**Search over strain along the line at right angles to a shortest lattice vector under uniaxial stress for a target minimum direct gap of MgZnPI (single layer)**

A search was made for the strain along the line at right angles to a shortest lattice vector under uniaxial stress that brought the minimum direct gap of MgZnPI (single layer) to 1.07 eV, within 0.01 eV, using calculations with PW91 in GPAW 26.7.0. The atomic positions and cell shapes were taken from an earlier relaxation with LDA. No settings other than 0, +1, +2 and +3 % could be used for the runs.

At +3 %, the initial calculation yielded 0.93 eV.
Since the first run already lay at an end of the range and fell below the target, the remaining choices lay on a single side. The search moved to +1 %, where the result was 1.02 eV.
A linear estimate from the last two runs placed the target near -0.1 %. The run was made at the closest available setting, 0 %, and gave 1.07 eV.
As this was within the tolerance, the search stopped at that point.

The table below lists each of these runs in the order in which it was performed.

| strain (%) | minimum direct gap (eV) |
|---|---|
| 3 | 0.93 |
| 1 | 1.02 |
| 0 | 1.07 |